A target minimum direct gap among crystals of space group Immm

This search goes through 13 crystals of space group Immm to find a minimum direct gap of 0.528 eV, within 0.060 eV. One candidate is calculated at a time, using PBE in GPAW 26.7.0. The table below gives the formation energy of every candidate, taken from earlier calculations.

| candidate | formation energy (eV/atom) |
|---|---|
| TiGe3O8 | -1.9256 |
| Sr2PdO3 | -2.0221 |
| YIn2N3 | -0.3587 |
| CdPb2Se3 | -0.5219 |
| Zr3GeO8 | -2.9053 |
| SrCa2F6 | -3.8976 |
| TiSi3O8 | -2.5802 |
| TiSi2SnO8 | -2.3213 |
| Sc2AlN3 | -1.5688 |
| Na2NiO2 | -1.1754 |
| Hf2TiO6 | -3.1423 |
| SiSn3O8 | -1.7836 |
| HfTi3O8 | -3.0870 |

In crystals of space group Immm, as earlier results show, the minimum direct gap mostly falls as the formation energy rises: a higher formation energy goes with a smaller minimum direct gap. This guides the search.

The first candidate is CdPb2Se3. Its minimum direct gap comes out as 1.035 eV. The value lies above the target, so the next candidate needs a higher formation energy. YIn2N3, with -0.3587 eV/atom, gives 0.522 eV. This crystal is the one that was looked for, and the search ends after two runs.